**Which of the films that contain phosphorus has the wanted ionisation energy**

Among 9 films that contain phosphorus, a crystal with an ionisation energy of 5.962 eV, within 0.040 eV, is sought. Each ionisation energy comes from an HSEsol calculation in VASP 6.6.1, done one candidate after another. PBEsol was used beforehand to relax the crystal structures. For the candidates, earlier calculations provide the band gap listed here.

| candidate | crystal structure | film | band gap (eV) |
|---|---|---|---|
| Al2InP3(11-20) | P3m1 | 4.0 Å | 2.81 |
| Mg3P2(11-20) | P-3m1 | 6.2 Å | 1.29 |
| Ga3SbAsP(11-20) | P3m1 | 4.1 Å | 2.09 |
| In3Sb2P(010) | Imm2 | 13.4 Å | 0.97 |
| Ca2ZrGeB2P2(100) | – | 8 Å, Zr at the surface | 0.45 |
| In3SbAsP(11-20) | P3m1 | 8.7 Å | 1.51 |
| AlIn2P2N(11-20) | P3m1 | 7.7 Å | 1.60 |
| LiCrPBr(11-20) | P3m1 | 7.0 Å | 0.89 |
| GaInBP3(11-20) | P3m1 | 7.5 Å | 1.52 |

The choice is guided by earlier results for films that contain phosphorus: those with a larger band gap mostly have a higher ionisation energy.

The first candidate is LiCrPBr(11-20), with an ionisation energy of 5.281 eV. GaInBP3(11-20) follows, as its band gap of 1.52 eV is larger and the last result was too low. The result is 5.538 eV. A straight line through the last two results puts the target at a band gap of about 2.56 eV. Of those left, Al2InP3(11-20) comes nearest (2.81 eV), and it gives 6.329 eV. Drawing a straight line through the last two results points to a band gap of about 2.21 eV. Ga3SbAsP(11-20), with 2.09 eV, is nearest among those left and gives 5.660 eV. Across four runs, the search did not find the wanted crystal. Going by the results and the guiding rule, its band gap ought to be between 2.09 eV and 2.81 eV. None of the untried candidates is in that range. The closest result came from Ga3SbAsP(11-20), at 5.660 eV.